At which strain along [0001] under uniaxial stress does the volume per atom of Al2Cu2Au3Pd2 (P3m1) reach 14.79 Å³, within 0.01 Å³? PBEsol calculations in GPAW answer this. Only -0.75, 0, +0.75 and +1.5 % are available as settings for the runs.

The search begins at +0.75 %, which gives 14.87 Å³. The current result is too high. We use the fact that stretching a crystal usually gives it more volume and choose −0.75 % as the next setting. This run gives 14.79 Å³. This matches the target 14.79 Å³ within the tolerance, so no further run is needed. The search uses two runs.